## Finding the biaxial strain in the (001) plane that gives YAl2 (cubic Laves) a chosen mean nearest-neighbour distance

This section searches for the biaxial strain in the (001) plane that brings the mean nearest-neighbour distance of YAl2 (cubic Laves) to 2.9310 Å, to within 0.0020 Å, using PBE calculations in VASP. For this question the available settings are -1, -0.5, 0, +0.5 and +1 %. No other values can be computed.

At 0 %, the first run yields 2.9439 Å. Here the value is too high, and stretching a crystal usually moves its atoms apart. This points to -0.5 % as the next setting, which yields 2.9299 Å. The target, 2.9310 Å, is reached within the tolerance, so the search ends.